Here is the search for a mean nearest-neighbour distance of 2.16 Å, within 0.02 Å, among 15 crystals that contain nitrogen. The mean nearest-neighbour distance was calculated for one candidate at a time, with PBEsol in Quantum ESPRESSO 7.5. The mean atomic mass of every candidate is already known and is listed below.

| candidate | structure | mean atomic mass (u) |
|---|---|---|
| Sr2CaN2 | I4/mmm | 48.67 |
| Zr3Hf3CN5 | P2/m | 74.27 |
| Si3Ge3N8 | R-3m | 29.59 |
| B2AsN | Pmn2_1 | 27.64 |
| AlGa2InP3N | Cm | 48.52 |
| Zr3HfW2N6 | P-3m1 | 75.32 |
| NbCrN2 | Pmm2 | 43.23 |
| Li2GeN2 | I4/mmm | 22.90 |
| TaNbCN | Cm | 74.97 |
| Hf2CN | P4/mmm | 95.75 |
| VWN2 | Imm2 | 65.70 |
| AlB3As2N2 | P3m1 | 29.66 |
| TiW2CN2 | P-6m2 | 75.93 |
| In2BN3 | P3m1 | 47.08 |
| B2PN | R3m | 16.65 |

Among crystals that contain nitrogen, a higher mean atomic mass usually goes with a larger mean nearest-neighbour distance, at least in earlier results. That steered which candidates I picked.

The search began with NbCrN2, giving 2.10 Å.

Since the result is below the target, I picked Sr2CaN2, whose mean atomic mass is higher, at 48.67 u. It came out at 2.44 Å.

Going by a straight line through the last two results, the target should lie at a mean atomic mass near 44.19 u. I chose In2BN3 (47.08 u), the closest of those not yet tried, and got 1.85 Å.

That is too low, so the next candidate had a higher mean atomic mass: AlGa2InP3N, at 48.52 u. It gave 2.16 Å.

So this is the crystal in question, and the search ended after four runs.